The task: find the strain along [001] under uniaxial stress at which Na2AlCoO4 (C2/m) has a volume per atom of 9.259 Å³, to within 0.007 Å³. Each run is a PET-MAD-S 1.6 calculation in UPET 0.3.1. Only the settings -2.4, -1.6, -0.8 and 0 % are available for runs.

At 0 %, the first result is 9.303 Å³. The current value is too high. Since stretching a crystal usually gives it more volume, we choose -1.6 %, and the result is 9.212 Å³. A linear estimate from the last two runs points to about -0.77 %, so we run at -0.8 %, the closest setting, and get 9.258 Å³. That is close enough to the target of 9.259 Å³, and we are done after three runs.

The table below lists all runs described above, in the order in which they were made.

| strain (%) | volume per atom (Å³) |
|---|---|
| 0 | 9.303 |
| -1.6 | 9.212 |
| -0.8 | 9.258 |